Among 13 crystals of two elements, a crystal with a maximum atomic spin moment of 2.25 μB, within 0.07 μB, was sought. The maximum atomic spin moment was calculated for one candidate at a time with PBE in ABINIT.

For each candidate, the density of states near the Fermi level is available from earlier calculations and is given in the following table.

```
candidate           DOS within 0.2 eV of the Fermi level (states/eV per atom)
Fe3Si (Cu3Au type)                                                       0.70
TiAu (Pmma)                                                              0.84
CoIr (NiAs type)                                                         1.40
Co3Ir (Pmm2)                                                             1.09
HfCo (CsCl type)                                                         1.11
CrSe (wurtzite)                                                          0.72
GaFe3 (Cu3Au type)                                                       0.42
CoRh (R-3m)                                                              1.47
TiS (zinc blende)                                                        1.35
CoRu (P-3m1)                                                             1.07
Co2Pd (CdI2 type)                                                        0.89
CoCu (R-3m)                                                              0.96
VFe (CsCl type)                                                          1.16
```

Within crystals of two elements, earlier results link a higher density of states near the Fermi level to a smaller maximum atomic spin moment in most cases. The candidates were chosen on this basis.

1. The calculation for CoRu, taken first, yields 1.56 μB.
2. The result is too low. The next candidate, Co2Pd, has a lower density of states near the Fermi level (0.89 states/eV per atom) and gives 1.85 μB.
3. A straight line through the last two points reaches the target at a density of states near the Fermi level of about 0.64 states/eV per atom. Among the candidates not yet calculated, Fe3Si (0.70 states/eV per atom) is closest and yields 2.17 μB.
4. The value lies below the target. GaFe3, whose density of states near the Fermi level is lower at 0.42 states/eV per atom, was calculated next and gives 2.41 μB.

The search ended without a match. From the results obtained and the selection rule, the target crystal is expected to have a density of states near the Fermi level between 0.42 states/eV per atom and 0.70 states/eV per atom, but none of the untried candidates falls in this interval. The closest value was obtained for Fe3Si, at 2.17 μB.